The question was which of 12 crystals that contain lead has a maximum zone-centre phonon frequency without LO shift of 122.9 cm⁻¹, to within 20.0 cm⁻¹. I calculated the maximum zone-centre phonon frequency without LO shift for one candidate at a time with PET-OMat-S+D3(BJ) in UPET. From earlier calculations, the mean nearest-neighbour distance of each candidate is as follows:

```
candidate,structure,mean nearest-neighbour distance (Å)
HgPb3Se4,Pm,2.834
SrPbAsBr,Pmm2,2.873
Rb2SnPbCl6,P4/mmm,3.008
HgPbTe2,P3m1,2.897
HgPbI4,P3m1,3.137
MgPbBr2Cl2,Cm,2.649
SiPbN2,P3m1,1.889
ZnPbTe2,P-6m2,2.791
K4PbTeC,R3m,2.947
PbO,P4/nmm,2.341
SnPbAs2,R3m,2.672
K4PbCS,R3m,2.810
```

Earlier results for crystals that contain lead show that those with a larger mean nearest-neighbour distance mostly have a lower maximum zone-centre phonon frequency without LO shift, and I used that to guide the choice. The first candidate was SnPbAs2, with a maximum zone-centre phonon frequency without LO shift of 238.5 cm⁻¹. Too high, so I moved to a crystal with a larger mean nearest-neighbour distance, namely K4PbCS (2.810 Å), which gave 619.9 cm⁻¹. With K4PbCS the search went backwards, despite the rule of thumb, so the mean nearest-neighbour distance evidently isn't everything. With the result too high, I turned to HgPbI4, which has a larger mean nearest-neighbour distance (3.137 Å), and obtained 129.0 cm⁻¹. So this is the crystal in question, and the search ended after three runs.